**Required biaxial strain in the (100) plane for a given density of Ga2O3 (C2/m)**

For Ga2O3 (C2/m) I looked for the biaxial strain in the (100) plane that gives a density of 5.95 g/cm³, accepting a deviation of up to 0.01 g/cm³. The calculations were done with PBEsol in the unnamed plane-wave code. Runs are available only at -2.4, -1.2, 0, +1.2 and +2.4 %.

Starting point: -2.4 %, with a result of 6.01 g/cm³. It is known that stretching a crystal usually lowers its density. The value I have is too high, so I stepped to 0 % on the appropriate side and obtained 5.90 g/cm³.

The straight line through the last two results meets the target at about -1.1 %. At -1.2 %, the closest setting, the result is 5.95 g/cm³. This value is acceptable, and I stopped the search.